The aim is to identify, among 11 crystals that contain scandium, one with a band gap of 3.2 eV within 0.1 eV, and to this end the candidates are calculated one at a time with revPBE in FLEUR. Before these calculations were carried out, the crystal structures had been relaxed with a different method, PBE. The table below lists the candidates together with their mean atomic mass, which is already known.

| candidate | structure | mean atomic mass (u) |
|---|---|---|
| ScInN2 | P4/mmm | 46.95 |
| ScInN2 | Cmmm | 46.95 |
| Sc2AlN3 | Immm | 26.49 |
| ScGaO3 | R32 | 32.54 |
| ScIr2 | cubic Laves | 143.13 |
| ScAlIn2N4 | P2/m | 44.70 |
| ScAlO3 | R-3c | 23.99 |
| YScAlInN4 | P2/m | 41.46 |
| Sc5InN6 | C2/m | 35.30 |
| ScAlN2 | P3m1 | 24.99 |
| ScGa2InN4 | Pm | 44.41 |

For crystals that contain scandium, earlier results indicate that a higher mean atomic mass mostly comes with a smaller band gap. This relation is used to direct the search.

1. The search begins with ScIr2, whose band gap comes out as 0.0 eV.
2. Because the value is below the target, ScInN2 (P4/mmm) is tried next, since its mean atomic mass of 46.95 u is lower. It returns 0.5 eV.
3. Since this is too low, a crystal with a lower mean atomic mass is taken next: ScAlO3, with a mean atomic mass of 23.99 u, which gives 4.0 eV.
4. A linear estimate based on the last two results suggests a mean atomic mass of about 29.24 u. Of the remaining crystals, Sc2AlN3 (26.49 u) lies nearest to this, and its result is 0.6 eV.
5. This falls short of the target, and the search therefore turns to a crystal with a lower mean atomic mass, namely ScAlN2 (24.99 u). Its result is 3.2 eV.

It follows that this is the crystal being looked for, found after five runs.